The goal is a density of 6.10 g/cm³ for Ge11Pb5 (P3m1), with a tolerance of 0.01 g/cm³, and the setting we vary is the biaxial strain in the (0001) plane. Each run is a PET-OMat-S calculation in UPET. We can only run the calculation at a fixed set of settings, namely 0, +1, +2 and +3 %.

Our first setting is +2 %, and it gives 6.19 g/cm³.

The value so far is too high. We know that stretching a crystal usually lowers its density, so the next setting should lie on the side that corrects this. That points to +3 %, which gives 6.10 g/cm³. So the result falls within the tolerance, and the search is finished after two runs.